Among 12 crystals of three elements, we seek one whose band gap is 3.09 eV within 0.20 eV, calculating candidates one by one with PBEsol in ABINIT.

Previous calculations provide the volume per atom for all of the candidates. These values are given below.

```
candidate  structure  volume per atom (Å³)
LiAlO2      P4_12_12                 10.43
NaNO3           R-3c                 12.56
La2SO2         P-3m1                 19.17
GaIn2Sb3        P3m1                 32.61
CdGeP2         I-42d                 22.16
Ga2B3P5         Imm2                 14.58
CdZnS2           R3m                 21.87
GeBi2S4        I-4m2                 23.95
Ca3BiCl3       Pm-3m                 29.87
Cd4Se3S           Cm                 27.26
TaNbP2         P-6m2                 15.53
YAlO3            R-3                 11.17
```

Earlier results for crystals of three elements show that those with a larger volume per atom mostly have a smaller band gap, and this guides the choice of candidate.

1. Starting with CdZnS2, one obtains a band gap of 1.25 eV.
2. This is too low, so a crystal with a smaller volume per atom is taken next: Ga2B3P5, whose volume per atom is 14.58 Å³. It gives 0.28 eV.
3. Against expectation, Ga2B3P5 lies further from the target than before, which shows that the volume per atom alone does not decide the outcome. We proceed with the search. Being too low, the result points towards a smaller volume per atom. The choice falls on LiAlO2 (10.43 Å³), which gives 4.60 eV.
4. The two most recent results, taken as lying on a straight line, indicate a volume per atom of approximately 11.88 Å³. NaNO3, with 12.56 Å³, is closest to this and yields 3.05 eV.

The target of 3.09 eV is matched to within the tolerance, and the search among the crystals stops here.